## Locating a crystal with a set work function among films with (100) faces

Which of 12 films with (100) faces has a work function of 6.02 eV, within 0.09 eV? Candidates are run in turn with LDA in the unnamed plane-wave code.

Earlier calculations give the following values of mean nearest-neighbour distance for the candidates.

| candidate | crystal structure | film | mean nearest-neighbour distance (Å) |
|---|---|---|---|
| Si2Ge3C(100) | Imm2 | 5.5 Å | 2.044 |
| V2CuO6(100) | P-1 | 6.7 Å | 1.714 |
| TiAg(100) | P4/nmm | 4.3 Å | 2.646 |
| YIr2Si2(100) | I4/mmm | 8.0 Å | 2.471 |
| Co3Pd2PtSO5(100) | – | 13 Å, S at the surface | 1.903 |
| NiGe(100) | – | 8 Å, Ge at the surface | 2.322 |
| LaPd2As2(100) | I4/mmm | 12.7 Å | 2.597 |
| Nb2MoN3(100) | Cmcm | 4.4 Å | 2.016 |
| Ti3Ir3Se2O10(100) | – | 10 Å, Se at the surface | 2.001 |
| TiVO4(100) | Cmmm | 9.6 Å | 1.835 |
| Si2Pb3C(100) | I-4m2 | 4.1 Å | 2.399 |
| MnO2(100) | Pnma | 9.0 Å | 1.813 |

Earlier results for films with (100) faces show that those with a larger mean nearest-neighbour distance mostly have a smaller work function. This guides the choice of candidates. Starting with V2CuO6(100), the calculated work function is 6.49 eV. The result is too high. Co3Pd2PtSO5(100), with a larger mean nearest-neighbour distance (1.903 Å), follows and gives 5.52 eV. The last two results, joined by a straight line, point to a mean nearest-neighbour distance of roughly 1.806 Å. Next: MnO2(100) (1.813 Å), result 6.78 eV. Linear estimate from the last two points: mean nearest-neighbour distance about 1.867 Å. The closest remaining candidate is TiVO4(100), at 1.835 Å, which yields 6.07 eV. The search ends with TiVO4(100), which gives 6.07 eV. Four runs were needed.